## Adjusting the pressure to bring Al2Cu (I4/mmm) to a target density

At what pressure does the density of Al2Cu (I4/mmm) reach 4.920 g/cm³, within 0.020 g/cm³? To be settled by PBEsol calculations in Quantum ESPRESSO 7.5. Possible settings for the runs: 0, 3, 6, 9 and 12 GPa only.

Starting at 0 GPa gives 4.580 g/cm³. As the value is too low and pressure raises the density, the search moves to 3 GPa. This gives 4.709 g/cm³. The last two runs, joined by a straight line, meet the target at roughly 7.9 GPa. Using 9 GPa, the nearest available, gives 4.923 g/cm³. Inside the tolerance, so search finished. Total: three runs.